I wanted to find the biaxial strain in the plane normal to [111] at which BeTe (zinc blende) has a pressure of 1.39 GPa, give or take 0.20 GPa, and used LDA in the unnamed plane-wave code to get there. The only settings I can do runs at are -2.5, -2.08, -1.25, -0.83, -0.42, +0.42, +1.25, +1.67 and +2.5 %.

At −2.5 % the first calculation gives 2.78 GPa.

The result so far is too high, and stretching a crystal lowers the pressure in it. That points to −1.25 %, and the run there gave 1.33 GPa.

That falls inside the tolerance, and the search took two runs in total.